The question here is which biaxial strain in the (0001) plane brings the band gap of Ga2TeSe (R3m) to 0.463 eV within 0.020 eV, and we address it with r2SCAN in GPAW. Before these calculations, the structures had been relaxed with PBE+D3(BJ). Because the runs could be performed only at -2, -1, 0, +1 and +2 %, the search for the wanted value is restricted to these settings.

Starting at 0 %, the calculation returns 0.657 eV.

Since the value is too high and one point gives no direction, we try -1 % next, which yields 0.745 eV.

The straight line through the two latest points crosses the target at about +2.2 %, and the nearest available setting, +2 %, yields 0.353 eV.

Following a linear estimate of about +1.2 % from the last two runs, we take the closest available setting, +1 %, which gives 0.475 eV.

This lies within the tolerance, so the search ends here.